Among 8 crystals of space group P31m, one with an elastic constant C11 of 126 GPa (tolerance 10 GPa) is sought. Candidates are calculated one by one using MACE-MPA-0 in MACE 0.3.16. The volume per atom of each candidate is known from earlier calculations and is listed below.

```
candidate    volume per atom (Å³)
Mg3Si2GeAs6                25.717
Zr5Mn5Si6                  16.014
Al3Ga2InN6                 11.816
Cd2BiAsTe6                 32.806
Zr2HfSi3C6                 13.317
Na2TeO                     23.406
HfV2Si3C6                  11.589
Mg3Si2GeP6                 22.142
```

Guiding rule, from earlier results for crystals of space group P31m: the volume per atom and the elastic constant C11 mostly move in opposite directions, so a larger volume per atom points to a lower elastic constant C11.

1. The search begins with Na2TeO, for which the result is 40 GPa.
2. The result is too low. Zr5Mn5Si6, with a smaller volume per atom (16.014 Å³), follows and gives 176 GPa.
3. The value exceeds the target. Next is Mg3Si2GeP6, which has a larger volume per atom (22.142 Å³). Result: 64 GPa.

Status after three runs: no crystal found. The results and the search rule place the volume per atom of the wanted crystal between 16.014 Å³ and 22.142 Å³, and no remaining candidate has a volume per atom there. Closest so far: Zr5Mn5Si6, with 176 GPa.